The task: find the biaxial strain in the (001) plane at which GaTlAsP (Pmm2) has a mean nearest-neighbour distance of 2.4843 Å, give or take 0.0010 Å. Each trial is a MACE-MPA-0 calculation run in MACE. The available settings are limited to -1.5, -0.75, 0, +0.75 and +1.5 %.

We start at +0.75 %. The result is 2.4957 Å.

So far the result is too high. Here it helps that stretching a crystal usually moves its atoms apart. Following that, we move to −0.75 %, which gives 2.4846 Å.

This is within the tolerance, so the search ends here.